For Ba2CaNb3O9 (Cmmm), the strain along [100] under uniaxial stress that brings the density to 6.131 g/cm³ within 0.004 g/cm³ was sought through calculations with PET-OMAD-S in UPET. Calculations can be performed only at the following settings: -2, -1, 0, +1 and +2 %.

At 0 %, the first calculation yielded 6.154 g/cm³. Because stretching a crystal usually lowers its density, a value that is too high indicates on which side the next setting should lie. Accordingly, +1 % was tried, with a result of 6.134 g/cm³. With this, the target was reached to within the tolerance after two runs in total.